### Crystals of space group P3m1: picking a crystal with the desired effective hole mass

There are 11 crystals of space group P3m1 to choose from, and the goal is an effective hole mass of 0.332 mₑ within 0.010 mₑ. Candidates are calculated in turn with MS2 in GPAW 26.7.0. Earlier calculations already provide the minimum direct gap of all candidates:

| candidate | minimum direct gap (eV) |
|---|---|
| AlB2AsP2 | 2.14 |
| AlGa2AsP2 | 1.81 |
| Al2SbAs | 0.91 |
| MgCdSe2 | 1.80 |
| Mg3Te2Se | 2.54 |
| Al3AsP2 | 2.88 |
| Al2GaAs3 | 1.57 |
| AlInP2 | 2.06 |
| AlIn2AsP2 | 1.09 |
| MgZnSeS | 2.22 |
| Zn5CdSe2S4 | 1.74 |

Earlier results for crystals of space group P3m1 show that those with a larger minimum direct gap mostly have a larger effective hole mass. That guides the choice of the next candidate.

The first candidate is AlB2AsP2, with an effective hole mass of 0.375 mₑ. That is too high, so the next pick has a smaller minimum direct gap: AlInP2, with 2.06 eV. It gives 0.336 mₑ. This is close enough to 0.332 mₑ, and the search ends here after two runs.